Which share of S replaced by Se brings the lattice parameter c of AlInS3 (R32) to its target value

The question for this part of the work was at what share of S replaced by Se the lattice parameter c of AlInS3 (R32) comes to 17.648 Å, within 0.060 Å. We answered it with PET-MAD-S 1.6 calculations in UPET 0.3.1. The calculations could only be carried out at 0, 16.7, 50, 83.3 and 100 %, so the answer has to be read from these settings.

The search opened with a run at 83.3 %, which gave 17.772 Å.
The result lay too high. To learn which way to move, we ran a second calculation at 50 %, giving 17.468 Å.
The settings 50 % and 83.3 % are neighbours, and the target of 17.648 Å lies between their results, yet both miss it by more than the tolerance allows. The closest result came from 83.3 %, at 17.772 Å, and a linear interpolation suggests the target would be reached at about 70 %.